# Finding a target shear modulus among crystals of space group P-3m1

I looked among 12 crystals of space group P-3m1 for a shear modulus of 29.35 GPa, within 1.00 GPa. The shear modulus was calculated for one candidate after another, with PBEsol in SIESTA 5.4.2. For each candidate, the volume per atom is already known from earlier calculations. I collect these values in the following table.

| candidate | volume per atom (Å³) |
|---|---|
| NiPdBi2 | 20.9 |
| TiMoN2 | 9.7 |
| LiAg2 | 16.0 |
| Mg3As2 | 21.4 |
| Mg3P2 | 19.6 |
| Y2O3 | 13.3 |
| CaMg2Sb2 | 27.9 |
| CdAuSn2 | 24.4 |
| BaCd2P2 | 24.8 |
| Cd2SnSe3 | 24.1 |
| Ba2SrO3 | 19.5 |
| SrAg2Se2 | 24.2 |

I relied on a trend seen in earlier results for crystals of space group P-3m1: where the volume per atom is larger, the shear modulus mostly falls.

1. My first calculation was for Mg3P2. The result is 31.92 GPa.
2. That is too high, so I turned next to a crystal with a larger volume per atom: Mg3As2, whose volume per atom is 21.4 Å³. It gives 29.24 GPa.

This meets the target: Mg3As2 gives 29.24 GPa, after two runs in all.